### Finding a target mean nearest-neighbour distance among crystals of space group I4/mmm

The target is a mean nearest-neighbour distance of 2.102 Å, with a tolerance of 0.030 Å, among 11 crystals of space group I4/mmm. Each candidate is calculated separately with GFN1-xTB in tblite 0.8.0. The table below gives the known mean atomic mass of each candidate.

| candidate | mean atomic mass (u) |
|---|---|
| Ti3VC4 | 30.3 |
| NbW6 | 170.8 |
| Cu5Cl4F | 47.9 |
| CdPb4Se5 | 133.6 |
| Rh | 102.9 |
| Ag5Cl4F | 70.0 |
| Nb7V | 87.7 |
| Pd | 106.4 |
| C | 12.0 |
| TiPd7 | 99.1 |
| Cu3AuCl4 | 66.2 |

For crystals of space group I4/mmm, earlier results link a higher mean atomic mass to a larger mean nearest-neighbour distance in most cases. This is used to pick the next candidate.

1. Starting with NbW6, the calculated mean nearest-neighbour distance is 2.791 Å.
2. To bring the value down, the next candidate has a lower mean atomic mass: Nb7V (87.7 u). The result is 2.828 Å.
3. Against the rule of thumb, Nb7V took the value further from the target. Clearly the mean atomic mass does not decide everything, and the search continues. To bring the value down, the next candidate has a lower mean atomic mass: C (12.0 u). The result is 1.520 Å.
4. The straight line through the two most recent results crosses the target at a mean atomic mass of about 45.7 u. Cu5Cl4F, at 47.9 u, is the closest candidate left and gives 2.379 Å.
5. Linearly, the last two results point to a mean atomic mass near 36.3 u. The next candidate is Ti3VC4, whose mean atomic mass of 30.3 u is nearest, and it gives 2.089 Å.

That is within the tolerance, so this crystal is the one being looked for.